# Matching a required formation energy across crystals that contain iron

The aim was to find, among 12 crystals that contain iron, a crystal whose formation energy equals -0.512 eV/atom to within 0.100 eV/atom. Each candidate was calculated in turn using PBE in the unnamed plane-wave code. The table below gives the mean nearest-neighbour distance of every candidate as known from previous calculations.

\begin{tabular}{lr}
\hline
candidate & mean nearest-neighbour distance (Å) \\
\hline
Nd2FeO4 (I4/mmm) & 2.117 \\
CrAlFeSb (P2\_1) & 2.543 \\
Fe6Co6NiPt (P4mm) & 2.455 \\
Fe3Co4Pt5 (Pmmm) & 2.618 \\
FeCoSi4 (Imma) & 2.325 \\
MnAlGaFeF10 (Cm) & 1.876 \\
FeCoPd2 (P4/mmm) & 2.677 \\
FeMoAs2 (Pmn2\_1) & 2.465 \\
FeCo3 (P4/mmm) & 2.476 \\
Fe2CoNi3Pt2 (C2/m) & 2.585 \\
FeSi (P2\_13) & 2.275 \\
Na3LiFe4Se8 (P1) & 2.464 \\
\hline
\end{tabular}

For crystals that contain iron, previous calculations indicate that those with a larger mean nearest-neighbour distance mostly also have a higher formation energy, and the next candidate was chosen on this basis.

For the first candidate, CrAlFeSb, the calculation gave 0.093 eV/atom. With the result above the target, the search moved to Fe6Co6NiPt, whose mean nearest-neighbour distance is smaller at 2.455 Å, and obtained -0.042 eV/atom. A straight line through the last two results places the target at a mean nearest-neighbour distance of about 2.149 Å. Of the remaining candidates, Nd2FeO4 (2.117 Å) comes closest, and it gave -2.587 eV/atom. Linear estimation from the two most recent results points to a mean nearest-neighbour distance of about 2.393 Å. Among the remaining crystals, FeCoSi4, with 2.325 Å, is closest and gave -0.364 eV/atom. Joining the last two results by a straight line gives a mean nearest-neighbour distance of approximately 2.311 Å for the target. The candidate nearest to this, FeSi (2.275 Å), returned -0.510 eV/atom. As the value lies within the tolerance, this is the crystal sought, found after five runs.